Using tblite 0.8.0 at the GFN1-xTB level, we search for the biaxial strain in the (0001) plane at which AlGa4As4P (R3m) attains a volume per atom of 23.847 Å³, to within 0.070 Å³. Runs are available exclusively at -2, -1, 0, +1 and +2 %, and no intermediate settings were examined.

A first run is performed at 0 % and gives 23.201 Å³. The result to date is too low. It is established that stretching a crystal usually gives it more volume, so the search continues with +2 %, for which a value of 23.867 Å³ is obtained. Agreement with 23.847 Å³ is thus achieved within the tolerance, concluding the search after two runs. Interpolating between the calculated points, the target of 23.847 Å³ itself would be attained at about +1.94 %.